**Screening films with (11-20) faces for a target surface energy**

Goal: a surface energy of 0.883 J/m², within 0.080 J/m², among 11 films with (11-20) faces. One candidate per run, calculated with SevenNet-0 in SevenNet 0.13.0.

Earlier calculations give the mean nearest-neighbour distance of each candidate:

```
candidate,crystal structure,film,mean nearest-neighbour distance (Å)
TiMoC2(11-20),R-3m,7.6 Å,2.10
Al3Cu(11-20),R-3m,4.3 Å,2.56
YScAlN3(11-20),P3m1,6.4 Å,2.00
Al2GaNi2(11-20),P3m1,8.0 Å,2.42
GaAl3N4(11-20),R-3m,7.3 Å,1.97
RbLaO2(11-20),R-3m,7.5 Å,2.41
Al2NiCuPt(11-20),P3m1,6.1 Å,2.45
BaAg2S2(11-20),P-3m1,4.4 Å,2.60
ZrHfCN(11-20),R3m,9.7 Å,2.20
ZrTiN2(11-20),P-6m2,4.6 Å,2.06
ZrSiC2(11-20),R3m,8.2 Å,1.93
```

In earlier results on films with (11-20) faces, mean nearest-neighbour distances and surface energies mostly move in opposite directions, a larger mean nearest-neighbour distance going with a lower surface energy. The search relies on this. First, ZrTiN2(11-20) is calculated. Its surface energy is 2.084 J/m². Since the value is too high, the next candidate is Al2NiCuPt(11-20), whose mean nearest-neighbour distance is larger (2.45 Å). Result: 1.313 J/m². Next, with a larger mean nearest-neighbour distance: BaAg2S2(11-20) (2.60 Å), giving 0.336 J/m². The linear estimate from the last two results is a mean nearest-neighbour distance of about 2.52 Å. The closest candidate left is Al3Cu(11-20), at 2.56 Å, which gives 0.985 J/m². After four runs, the search stops with no crystal found. The results and the guiding rule place the required mean nearest-neighbour distance between 2.56 Å and 2.60 Å. None of the remaining candidates lies there, and the nearest value obtained is 0.985 J/m², for Al3Cu(11-20).